Which biaxial strain in the (001) plane brings the density of Zr2NbO6 (Immm) to 6.42 g/cm³? We accept results within 0.01 g/cm³. Each run is done with UPET 0.3.1 at the PET-MAD-S 1.6 level. Runs can be done at -2.4, -1.6, -0.8 and 0 % and nowhere else. Any answer has to come from one of these settings.

The first run, at 0 %, gives 6.40 g/cm³. The search stands at a value that is too low. It is known that stretching a crystal usually lowers its density. Following that, the next setting is −0.8 %. It gives 6.46 g/cm³. −0.8 % and 0 % are neighbours among the available settings. Their results bracket the target of 6.42 g/cm³. Neither result is close enough. The better of the two is 0 %, which gives 6.40 g/cm³. On a straight line between them, the target would sit at about −0.27 %.